Searching crystals that contain oxygen for a target minimum direct gap

Target: a minimum direct gap of 2.2 eV ± 0.2 eV, sought among 12 crystals that contain oxygen. Each candidate is a separate mBJ calculation in VASP. The calculations use structures previously relaxed with a different method, PBEsol. For reference, the mean atomic mass of every candidate is given below.

| candidate | mean atomic mass (u) |
|---|---|
| HfSnO4 (Pmn2_1) | 60 |
| SiP2O7 (P6_3/m) | 20 |
| CsLuSn2O6 (I-42m) | 64 |
| Al3GaO6 (Pm) | 25 |
| Mg2HfSnO6 (I4/m) | 44 |
| Mg3Zn2CdO6 (P3m1) | 34 |
| Na2O (antifluorite) | 21 |
| BaTiO3 (R3m) | 47 |
| Ti3SiO8 (P2/m) | 25 |
| SrAl2SnO6 (R32) | 36 |
| LaYAl2O6 (I-42m) | 38 |
| NaHO (R3m) | 13 |

The choice was guided by earlier results for crystals that contain oxygen: where the mean atomic mass is higher, the minimum direct gap is mostly smaller. Starting with Mg3Zn2CdO6, the calculated minimum direct gap is 3.2 eV. The value is above the target, so Mg2HfSnO6 is chosen for its higher mean atomic mass of 44 u. Its result is 4.5 eV. The result for Mg2HfSnO6 moved away from the target, against the rule of thumb, so mean atomic mass does not decide the matter on its own. The search continues. To bring the value down, a candidate with a higher mean atomic mass is needed. CsLuSn2O6, whose mean atomic mass is 64 u, gives 2.2 eV. That matches 2.2 eV closely enough, so the search stops after three runs.